Which strain along [0001] under uniaxial stress gives SnSe2 (CdI2 type) a minimum direct gap of 1.07 eV, within 0.01 eV? We find out by calculation with G0W0@PBE in VASP 6.6.1. Structure relaxation was done separately, with PBE+D3(BJ). Only the settings -2.25, -1.5, -0.75 and 0 % are open to us.

First run: at 0 %, the result is 1.31 eV. The search starts at the edge of the range of settings. That first value is already too high. So every remaining candidate lies on one side. Next comes -1.5 %. The result is 1.15 eV. The last two runs define a straight line. That line hits the target at roughly -2.25 %. The run at -2.25 %, the nearest setting, gives 1.07 eV. That result is close enough to the target of 1.07 eV. The search stops here.